# Search among crystals that contain potassium for a target volume per atom

Which of 16 crystals that contain potassium has a volume per atom of 16.392 Å³, within 1.000 Å³? Candidates are calculated one after another with PET-OMAD-S in UPET.

The following table gives the mean atomic mass of each candidate, known in advance.

```
candidate,structure,mean atomic mass (u)
CsKInAgCl6,F-43m,61
KNa3Br4,Pm-3m,53
K2TiWO6,R3m,41
KZnP,P6_3/mmc,45
K2BrF,P4/mmm,44
K2SiF6,Fm-3m,24
KCd4As3,R-3m,89
KNaAl2Te4,I422,78
KBrO3,R3m,33
K2NaBiF6,P4/mmm,42
KBr,rock salt,60
K2BrCl,P4/mmm,48
K2S,Pnma,37
RbK3Se2,P6/mmm,60
K2NbSbO6,P4/mmm,39
KCdI3,cubic perovskite,106
```

In choosing among the candidates, use is made of the observation that, for crystals that contain potassium, a higher mean atomic mass mostly goes with a larger volume per atom.

For KCd4As3, the first candidate, the volume per atom comes out as 25.682 Å³. The result is too high. CsKInAgCl6, whose mean atomic mass is lower at 61 u, follows and gives 27.526 Å³. Contrary to the rule of thumb, CsKInAgCl6 lies further from the target, which shows that the mean atomic mass alone does not decide. The search goes on. Since the value is too high, KBrO3 is calculated next for its lower mean atomic mass of 33 u. The result is 16.812 Å³. The search among the crystals ends here, since this one fulfils the condition.